Finding which of the crystals of three elements reach a wanted Debye temperature

Here 12 crystals of three elements are screened for a Debye temperature of 313 K, within 10 K. The Debye temperature of each candidate is computed separately with BLYP in SIESTA 5.4.2. Earlier calculations provide the volume per atom of the candidates. The following table summarises them.

```json
[
  {"candidate": "Zn4S3O (P-43m)", "volume per atom (Å³)": 19.086},
  {"candidate": "Sc2PI3 (P4/mmm)", "volume per atom (Å³)": 31.973},
  {"candidate": "NaTaO3 (cubic perovskite)", "volume per atom (Å³)": 12.850},
  {"candidate": "B3PN2 (Imm2)", "volume per atom (Å³)": 8.117},
  {"candidate": "Sc2PBr3 (P4/mmm)", "volume per atom (Å³)": 26.728},
  {"candidate": "Al4AsP3 (R3m)", "volume per atom (Å³)": 22.598},
  {"candidate": "KTaO3 (cubic perovskite)", "volume per atom (Å³)": 13.352},
  {"candidate": "Zn2SO (P-4m2)", "volume per atom (Å³)": 16.746},
  {"candidate": "HfWO4 (P4/mmm)", "volume per atom (Å³)": 10.906},
  {"candidate": "TiSiO4 (F-43m)", "volume per atom (Å³)": 21.455},
  {"candidate": "CaZrP2 (R-3m)", "volume per atom (Å³)": 22.274},
  {"candidate": "MgZrN2 (P3m1)", "volume per atom (Å³)": 13.380}
]
```

The choice of candidates rests on earlier results for crystals of three elements. In these, the Debye temperature is mostly lower where the volume per atom is larger.

The first calculation is for Zn2SO. It yields a Debye temperature of 351 K. Since the result is too high, Zn4S3O is chosen next for its larger volume per atom of 19.086 Å³. It yields 366 K. The result for Zn4S3O moved away from the target, against the rule of thumb. The volume per atom is therefore not all that counts. Since the result lies above the target, a crystal with a larger volume per atom is taken next: TiSiO4, at 21.455 Å³, which gives 453 K. With TiSiO4, the search moved away from the target despite the rule of thumb. The volume per atom is only part of the picture. Since the result lies above the target, a crystal with a larger volume per atom is taken next: Sc2PBr3, at 26.728 Å³, which gives 310 K. With this result, the target of 313 K is met within the tolerance. The crystal sought has thus been found.